The task here is to pick out, from 14 crystals of space group P-6m2, one with a maximum zone-centre phonon frequency without LO shift of 130.87 cm⁻¹ to within 20.00 cm⁻¹. The maximum zone-centre phonon frequency without LO shift is calculated one crystal after another, using MACE-MPA-0 in MACE. The mean atomic mass is already known for each candidate:

```
candidate   mean atomic mass (u)
Nb4MoC2N3                   53.4
V4ZnPbC2                    62.5
GdGaGe                      99.9
Ca3ZrAs2C                   53.3
Sc2PtSnO6                   50.0
GaInNi2Cu2                  71.5
La2FeBiO6                   63.9
InAgSb2                    116.6
GaIn2TlTe6                 126.9
LiIn2Cu3                    71.2
Na2SnPbO4                   54.5
Nb2VCN2                     46.1
TiTa6SiC4                  100.8
Zr3Mn3Sn2                   84.5
```

Among crystals of space group P-6m2, a higher mean atomic mass has mostly gone with a lower maximum zone-centre phonon frequency without LO shift in earlier results, so the search uses that as a guide.

Candidate 1 is V4ZnPbC2, with a maximum zone-centre phonon frequency without LO shift of 546.21 cm⁻¹. The result is above the target, so the next candidate should have a higher mean atomic mass. InAgSb2 has 116.6 u and comes out at 130.25 cm⁻¹. That is the one. Finished after two runs.